**Biaxial strain in the (100) plane needed for a chosen mean nearest-neighbour distance in Ni3PdSi2Ge2 (Pm)**

This search finds the biaxial strain in the (100) plane for which the mean nearest-neighbour distance of Ni3PdSi2Ge2 (Pm) equals 2.3311 Å within 0.0009 Å. Calculations: PBEsol, VASP. The available settings are 0, +0.8, +1.6 and +2.4 %. No other settings can be run.

The first run, at 0 %, gives 2.3238 Å. The current value is too low, and stretching a crystal usually moves its atoms apart. We therefore try +1.6 % and get 2.3329 Å.

At 0 % and +1.6 % the value is on opposite sides of the target. A run at +0.8 % gives 2.3284 Å. Neighbouring settings +0.8 % and +1.6 % bracket the target of 2.3311 Å. Neither result is close enough. The nearer one is +1.6 %, with 2.3329 Å. A straight line between them meets the target at about +1.28 %.